Which of 17 films with (001) faces has an electron affinity of 4.57 eV, within 0.20 eV? To answer this, the electron affinity is calculated for one candidate at a time with PBEsol in CP2K. The calculations start from structures previously relaxed with r2SCAN.

For each candidate, the band gap is known from earlier calculations and is given here.

| candidate | crystal structure | film | band gap (eV) |
|---|---|---|---|
| BaTeO3(001) | P2_1/m | 6.8 Å | 3.639 |
| CaMoO4(001) | I4_1/a | 8.5 Å | 3.317 |
| SrZrO3(001) | Pnma | 5.8 Å | 3.379 |
| OsS2(001) | Pa-3 | 5.6 Å | 0.656 |
| LuAgSe2(001) | P2_12_12_1 | 13.4 Å | 1.304 |
| Hf2N2O(001) | C2/c | 9.6 Å | 0.783 |
| YNbO4(001) | P2/c | 5.3 Å | 4.059 |
| BaO2(001) | I4/mmm | 6.8 Å | 2.321 |
| AuO(001) | C2/c | 5.1 Å | 0.204 |
| HfO2(001) | P4_2/mnm | 9.6 Å | 3.975 |
| SiGe2(001) | C2/c | 16.2 Å, H-capped | 0.705 |
| BaCuO2(001) | Cmcm | 4.0 Å | 0.545 |
| HfMoN2O2(001) | C2/m | 13.0 Å | 1.230 |
| HfTe2(001) | Fd-3m | 5.6 Å | 0.462 |
| NbNiO4(001) | P2/c | 9.9 Å | 0.259 |
| SiO2(001) | C2/c | 13.7 Å | 1.992 |
| BiPO4(001) | Cmcm | 14.4 Å | 3.865 |

Earlier results for films with (001) faces show that those with a larger band gap mostly have a smaller electron affinity, and this guides the choice.

As a starting point, YNbO4(001) is calculated, giving an electron affinity of 3.34 eV. Too low a result leads to CaMoO4(001), a candidate with a smaller band gap (3.317 eV). The calculation gives 4.27 eV. The value is below the target. Moving to a smaller band gap, the search turns to BaO2(001) (2.321 eV), which gives 2.07 eV. The rule of thumb fails for BaO2(001), whose result moved away from the target, indicating that the band gap does not account for everything. More candidates follow. Because the last result is too low, AuO(001) is chosen next for its smaller band gap, 0.204 eV. It yields 5.99 eV. From a straight line through the two latest points, a band gap of about 0.971 eV is expected to meet the target. Next comes Hf2N2O(001), whose band gap of 0.783 eV is the closest available, with a result of 1.82 eV. According to a linear estimate from the last two results, the target corresponds to a band gap of about 0.401 eV. The nearest remaining candidate is HfTe2(001), at 0.462 eV, which yields 4.63 eV. The result matches the target of 4.57 eV within the tolerance, so this is the crystal that was looked for.